## Dependence of the lattice parameter a of Ti2SiGe (Pmmm) on the pressure

This section determines the pressure that brings the lattice parameter a of Ti2SiGe (Pmmm) to 3.5760 Å, to within 0.0050 Å, using PET-MAD-S 1.6 as implemented in UPET. Calculations are available only at the settings 0, 5, 10 and 15 GPa.

The search begins at 0 GPa, where the result is 3.6402 Å. The value so far is too high. Since pressure usually shortens the lattice parameters, the next run used 5 GPa, which gave 3.6046 Å. The last two results, joined by a straight line, point to about 9.0 GPa. Since the nearest available setting is 10 GPa, the next run is made there. It gives 3.5726 Å. This meets the target of 3.5760 Å within the tolerance, and the search concludes after three runs.